**Finding a target shear modulus among crystals that contain barium**

The task is to find, among 11 crystals that contain barium, one whose shear modulus is 22.76 GPa within 3.00 GPa. The shear modulus comes from PBEsol calculations in the unnamed plane-wave code, run for one candidate at a time.

Here is the mean nearest-neighbour distance of each candidate, taken from earlier calculations:

| candidate | structure | mean nearest-neighbour distance (Å) |
|---|---|---|
| Ba2Ti2S5O | I4/mmm | 2.426 |
| Ba2MnCrO6 | P4/mmm | 2.095 |
| BaPdSiGe2 | I4mm | 2.668 |
| BaSrCu2Ge6 | Amm2 | 2.637 |
| Ba2HfTiO6 | Amm2 | 2.118 |
| Ba2TaRuO6 | P4/mmm | 2.144 |
| Ba2TaAlO6 | P4/mmm | 2.125 |
| Ba2Fe2H2Se2O | I4/mmm | 2.427 |
| Ba2AlOsSe6 | Fm-3m | 2.684 |
| BaSr3CaO5 | Cm | 2.459 |
| Ba2ZrSnO6 | P4/mmm | 2.237 |

Earlier results for crystals that contain barium show that those with a larger mean nearest-neighbour distance mostly have a lower shear modulus. That guides the choice of the next candidate.

1. First up is BaPdSiGe2. Its shear modulus comes out at 44.59 GPa.
2. The result is above the target, so I moved to a crystal with a larger mean nearest-neighbour distance, namely Ba2AlOsSe6 at 2.684 Å. It gives 22.49 GPa.

That matches the target within the tolerance, so the search stops with this crystal.